# Selection of films with (11-20) faces by surface energy

The search seeks, among 12 films with (11-20) faces, one with a surface energy of 1.7 J/m² to within 0.1 J/m², calculating each candidate in turn with PBEsol in VASP.

For each candidate, the mean nearest-neighbour distance from earlier calculations is as follows.

```
candidate          crystal structure   film  mean nearest-neighbour distance (Å)
AlBPN(11-20)                     R3m  7.9 Å                                 1.71
AlGaIn3As5(11-20)                R3m  6.3 Å                                 2.52
HgZnTe2(11-20)                  P3m1  4.4 Å                                 2.60
Al2GaAs2P(11-20)                P3m1  5.9 Å                                 2.39
NiAuPdSn(11-20)                 P3m1  8.0 Å                                 2.50
ZnCdNiSn(11-20)                 P3m1  4.2 Å                                 2.48
TiNiSi4(11-20)                  R-3m  3.6 Å                                 2.30
HfTaC2(11-20)                   R-3m  9.6 Å                                 2.17
LiMg7(11-20)                   P-6m2  6.3 Å                                 3.06
ZnPtAs2(11-20)                   R3m  4.0 Å                                 2.40
Al2PN(11-20)                     R3m  3.4 Å                                 1.93
Sb(11-20)                       R-3m  8.7 Å                                 2.87
```

The choice is guided by earlier results for films with (11-20) faces, in which the surface energy is mostly lower where the mean nearest-neighbour distance is larger.

For ZnPtAs2(11-20), the first candidate, the surface energy comes out as 0.4 J/m².

Too low, so the search turns to a smaller mean nearest-neighbour distance, choosing Al2PN(11-20) (1.93 Å), which gives 0.5 J/m².

To raise the result, AlBPN(11-20), with a smaller mean nearest-neighbour distance of 1.71 Å, is calculated next: 1.6 J/m².

This crystal meets the criterion, and the search concludes after three runs.